Candidates from a set of 15 crystals of space group P6_3/mmc are calculated in turn, with rSCAN in VASP 6.6.1, until one has a density within 0.20 g/cm³ of 7.88 g/cm³.

The mean atomic mass of each candidate is already known and is listed below.

| candidate | mean atomic mass (u) |
|---|---|
| Na3Sb | 47.7 |
| MgTe2 | 93.2 |
| PbTe | 167.4 |
| K3Sb | 59.8 |
| Al | 27.0 |
| CaPb2 | 151.5 |
| V2GeC | 46.6 |
| Sn | 118.7 |
| RbCdBr3 | 87.5 |
| MgO | 20.2 |
| Ag3As | 99.6 |
| YN | 51.5 |
| Si | 28.1 |
| MgSe2 | 60.7 |
| MgS2 | 29.5 |

In earlier results for crystals of space group P6_3/mmc, the mean atomic mass and the density mostly rise together: a higher mean atomic mass comes with a higher density. The search uses this.

1. The calculation for Si, the first candidate, yields 2.33 g/cm³.
2. This is too low, so a crystal with a higher mean atomic mass is next: CaPb2, with 151.5 u. It gives 7.76 g/cm³.

This crystal is the one sought, and the search ends.